At which share of Ag replaced by Pt does TaAg4 (I4/m) attain a formation energy of -0.01 eV/atom, to within 0.05 eV/atom? This was determined from r2SCAN calculations performed with the unnamed plane-wave code. Calculations are available only at the following settings: 0, 25, 50, 75 and 100 %.

An initial calculation at 75 % yields -0.45 eV/atom. The result is too low. Because one run does not reveal the trend, a further calculation at 25 % was carried out, giving 0.01 eV/atom. This lies within the tolerance of the target value, and the search therefore stops here.